# ZrSiO4 (I4_1/a): matching a target in-plane stress by varying the biaxial strain in the (001) plane

We searched for the biaxial strain in the (001) plane that gave ZrSiO4 (I4_1/a) an in-plane stress of -2.3 GPa, within 0.4 GPa. The calculations used SevenNet-0+D3(BJ) in SevenNet 0.13.0. Runs were possible only at -1, -0.5, +0.5 and +1 %.

A first run at +1 % came out at 4.2 GPa. The current value was too high. The next step followed from the fact that more stretching needs more tensile stress. We chose +0.5 %. It gave 2.1 GPa. From the last two runs, a straight line gave about -0.55 %. We took -0.5 %, the closest available. It gave -2.1 GPa. That fell within the tolerance. No further run was needed.

For reference, every run is listed below in the order it was made.

```
strain (%)  in-plane stress (GPa)
1                             4.2
0.5                           2.1
-0.5                         -2.1
```